The task is to find the pressure at which ZnO (zinc blende) has a volume per atom of 11.133 Å³, within 0.040 Å³, using PBEsol in Quantum ESPRESSO. Calculations are available only at the following settings: 0, 3, 6, 9 and 12 GPa.

The search begins at 0 GPa, with a result of 11.780 Å³. The result is too high, and because pressure lowers the volume per atom, the next setting is 3 GPa. It yields 11.554 Å³. A straight line through the last two runs reaches the target at about 8.6 GPa. The nearest available setting, 9 GPa, gives 11.159 Å³. With this value inside the tolerance, the search is complete after three runs.